We look for a crystal with a formation energy of -0.52 eV/atom within 0.07 eV/atom among 11 crystals that contain zinc. Each candidate gets its own MACE-MPA-0+D3(BJ) calculation in MACE.

From earlier calculations we already know the volume per atom of every candidate. The table collects these values.

```
candidate     structure  volume per atom (Å³)
HfZnAl2N4            Pm                11.887
MgZnCdO3             Cm                13.343
Zn3Cd2HgSe6        P3m1                25.848
MgZnGa4O8         F-43m                10.571
Mg2Zn2SiSnO8       Imm2                10.762
Mg3Zn2CdO6         P3m1                12.648
Zn2SO4             P2/c                14.374
Zn2Cd2GeSnO8       Pmm2                12.548
ZnCdTeSe            R3m                28.673
CdZnS2           P6_3mc                22.260
MgZnO2           Pmn2_1                11.976
```

Earlier results on crystals that contain zinc guide the search. In that group, crystals whose volume per atom is larger mostly have a higher formation energy. First we compute MgZnCdO3 and find a formation energy of -1.85 eV/atom. We need a larger volume per atom and take Zn3Cd2HgSe6, with 25.848 Å³. It returns -0.54 eV/atom. The result satisfies the target -0.52 eV/atom, so the search ends here. It takes two runs.